**How to set the pressure so that SrHfP2 (R-3m) reaches a chosen density**

The question is at which pressure the density of SrHfP2 (R-3m) reaches 5.91 g/cm³, within 0.01 g/cm³. I answered it with revPBE calculations in SIESTA 5.4.2. You can't pick an arbitrary value here. Runs are possible only at 0, 0.5, 1, 1.5 and 2 GPa.

Starting at 0 GPa, the run gives 5.87 g/cm³.

At this point the result is too low. The physics helps here: pressure raises the density. So 0.5 GPa is the sensible next step, and it returns 5.91 g/cm³.

The result is within the tolerance around the target, which ends the search after two runs.